The question is at which pressure the maximum zone-centre phonon frequency without LO shift of GaInSb2 (P3m1) reaches 234 cm⁻¹, within 1 cm⁻¹. I answered it with PBEsol calculations in VASP. Keep in mind that runs are only possible at 0, 1.5, 3, 4.5 and 6 GPa, so the answer has to be one of those settings.

First run: 0 GPa, giving 205 cm⁻¹. Since the first run used an extreme setting and its value was too low, the search can only move one way from there. The next run, with 1.5 GPa, gave 214 cm⁻¹. Going by a straight line through the previous two points, the target should be near 4.8 GPa. At 4.5 GPa, the nearest setting on offer, the result is 228 cm⁻¹. A straight-line fit to the last two runs points to about 5.8 GPa. The nearest setting is 6 GPa, with a result of 234 cm⁻¹. Good enough, as it's inside the tolerance, and the search ends there.